Memo: which of the films that contain aluminium meets the wanted ionisation energy

This memo covers a search through 15 films that contain aluminium for an ionisation energy of 5.651 eV, with a tolerance of 0.050 eV. I run r2SCAN calculations in GPAW on one candidate at a time.

Earlier calculations give the band gap for each candidate, as follows.

```json
[
  {"candidate": "InAlSb2(11-20)", "crystal structure": "R3m", "film": "11.2 Å", "band gap (eV)": 0.871},
  {"candidate": "AlSb(110)", "crystal structure": "zinc blende", "film": "10.9 Å", "band gap (eV)": 0.844},
  {"candidate": "AlInO3(11-20)", "crystal structure": "R3c", "film": "5.2 Å", "band gap (eV)": 2.147},
  {"candidate": "AlInAs2(11-20)", "crystal structure": "P3m1", "film": "4.1 Å", "band gap (eV)": 2.186},
  {"candidate": "Al2AsP(11-20)", "crystal structure": "R3m", "film": "7.9 Å", "band gap (eV)": 1.636},
  {"candidate": "Al2GaBi3(010)", "crystal structure": "Imm2", "film": "13.5 Å", "band gap (eV)": 0.327},
  {"candidate": "Al4As3P(010)", "crystal structure": "Cm", "film": "7.9 Å", "band gap (eV)": 2.132},
  {"candidate": "Al3SbPN(010)", "crystal structure": "Cm", "film": "7.3 Å", "band gap (eV)": 1.444},
  {"candidate": "AlInAsP(11-20)", "crystal structure": "P3m1", "film": "8.2 Å", "band gap (eV)": 2.018},
  {"candidate": "Al3SbAs2(11-20)", "crystal structure": "P3m1", "film": "10.3 Å", "band gap (eV)": 0.914},
  {"candidate": "AlGaInAs3(010)", "crystal structure": "Imm2", "film": "6.2 Å", "band gap (eV)": 0.538},
  {"candidate": "Al3As2P(100)", "crystal structure": "I-4m2", "film": "10.0 Å", "band gap (eV)": 1.203},
  {"candidate": "Al2InBi2As(010)", "crystal structure": "Cm", "film": "8.9 Å", "band gap (eV)": 0.980},
  {"candidate": "Al2PN(010)", "crystal structure": "Cm", "film": "5.2 Å", "band gap (eV)": 2.105},
  {"candidate": "Al2SbP(11-20)", "crystal structure": "R3m", "film": "12.4 Å", "band gap (eV)": 0.928}
]
```

My choice follows a trend from earlier results for films that contain aluminium: a larger band gap mostly means a higher ionisation energy. First run: AlGaInAs3(010), giving 5.249 eV. That is too low, so the next candidate should have a larger band gap. I chose Al2InBi2As(010), whose band gap is 0.980 eV. It gives 4.696 eV. The result for Al2InBi2As(010) moved away from the target, against the rule of thumb, so band gap is not the only factor. I continue the search. Since the result is below the target, I picked a crystal with a larger band gap: Al2PN(010), at 2.105 eV. It gives 5.683 eV. This is the crystal I was looking for, so the search ends here.